The aim was to find, among 13 crystals that contain aluminium, a crystal whose minimum direct gap is 7.73 eV to within 0.20 eV. Each candidate was calculated separately using PBE0@PBE in GPAW 26.7.0. These values refer to structures relaxed beforehand with PBEsol. The candidates and their known mean atomic masses are as follows.

```
candidate          mean atomic mass (u)
Al3GaSb4 (P-4m2)                   79.7
YAlIn2N4 (Pm)                      50.2
Al2GaP2N (Imm2)                    33.3
Al2InN3 (Cmc2_1)                   35.1
MgAl2Se4 (spinel)                  56.3
GaAlAs2 (P-4m2)                    61.6
InAlN2 (R3m)                       42.5
YAlO3 (R-3c)                       32.8
AlGaO3 (R-3)                       28.9
Al2InAs3 (I-4m2)                   65.6
AlGaB2As4 (P-42m)                  52.3
Al3Ga2InN6 (Cm)                    34.9
AlGa2N3 (Immm)                     34.7
```

Earlier results for crystals that contain aluminium show that those with a higher mean atomic mass mostly have a smaller minimum direct gap, and this is used to guide the choice of candidates.

The first candidate is MgAl2Se4, with a calculated minimum direct gap of 3.32 eV. Since the result is below the target, I chose a crystal with a lower mean atomic mass, namely YAlO3 (32.8 u), which gave 7.82 eV. That matches the target of 7.73 eV, so this crystal is the one looked for.